### Determination of the share of Cs replaced by Rb at which CsPbBr3 (cubic perovskite) attains a specified volume per atom

Calculations with PBEsol, carried out in VASP, were used to determine the share of Cs replaced by Rb at which the volume per atom of CsPbBr3 (cubic perovskite) equals 40.48 Å³ within 0.01 Å³. Results exist for the settings 0, 25, 50, 75 and 100 % only. Intermediate settings were not computed.

The run at 25 %, the first of the series, gives 40.43 Å³.

As the result falls short of the target and its dependence is not yet known, a further run is made at 0 %. It gives 40.49 Å³. As the result falls within the tolerance, the search is complete.